### Identifying a crystal with a set minimum direct gap among crystals that contain oxygen

Among 11 crystals that contain oxygen, we search for one with a minimum direct gap of 2.84 eV within 0.10 eV. Candidates are computed one by one using PBEsol in VASP. Earlier calculations give the formation energy of each candidate, as listed below.

| candidate | structure | formation energy (eV/atom) |
|---|---|---|
| LaCuSO | P4/nmm | -2.1357 |
| NbAlO4 | Pbcn | -2.9304 |
| TiSe2O6 | P2_1/c | -1.6072 |
| Mg4CdO5 | Cm | -2.3412 |
| BaGe2SnO7 | Imma | -1.8601 |
| MgSiO3 | Pnma | -2.7885 |
| HfGeO3 | P4mm | -2.4232 |
| YScV2O8 | I-4 | -3.0171 |
| Ba2HfGeO6 | P4/mmm | -2.9053 |
| Ba2TaBiO6 | C2/m | -2.6271 |
| CaTa2O6 | P-31m | -3.0663 |

Guided by earlier results for crystals that contain oxygen, in which a higher formation energy mostly accompanies a smaller minimum direct gap, the search picks candidates accordingly. The first candidate, LaCuSO, gives a minimum direct gap of 1.57 eV. A lower formation energy is needed, and Ba2TaBiO6 (-2.6271 eV/atom) is calculated next, returning 2.44 eV. The linear estimate for formation energy is about -2.8530 eV/atom. Of the remaining candidates, Ba2HfGeO6 (-2.9053 eV/atom) is nearest and returns 1.98 eV. For Ba2HfGeO6, the value departs from the target despite the guidance from formation energy. Other factors evidently matter, and the search goes on. Next is CaTa2O6, whose formation energy of -3.0663 eV/atom is lower. Its result is 4.17 eV. Linear estimation from the latest pair suggests a formation energy near -2.9685 eV/atom, so NbAlO4 (-2.9304 eV/atom) is next, yielding 2.84 eV. Since this agrees with the target of 2.84 eV, the search ends with this crystal.